Target: an elastic constant C12 of 99.56 GPa, within 2.00 GPa. Candidates: 10 crystals that contain ruthenium. Method: PBE in the unnamed code, one calculation per candidate. From previous calculations, the formation energy of every candidate is known. The table lists them.

\begin{tabular}{lrr}
\hline
candidate & structure & formation energy (eV/atom) \\
\hline
CoRuSi4 & P4/mmm & -0.36 \\
GdPdRuSi2 & I-4m2 & -0.90 \\
NiRu3 & P-6m2 & 0.06 \\
Al2CoRu & P4/mmm & -0.61 \\
NbRuPb2O6 & P4/mmm & -1.54 \\
Ti3Ta3Cu2Ru4 & P-3m1 & -0.36 \\
LiZn2Ru & Heusler & -0.11 \\
TaAlRu2 & P4/mmm & -0.66 \\
Ba3ZrRu2O9 & P-3m1 & -2.29 \\
Zn2RhRu & Heusler & -0.07 \\
\hline
\end{tabular}

Previous results for crystals that contain ruthenium point to a simple pattern. Where the formation energy is higher, the elastic constant C12 is mostly higher as well, and the search follows that.

Candidate one is NiRu3, and it gives 174.87 GPa. That is too high, so a crystal with a lower formation energy is next: Ba3ZrRu2O9, whose formation energy is -2.29 eV/atom. It gives 98.58 GPa. This is the crystal we were looking for, found after two runs.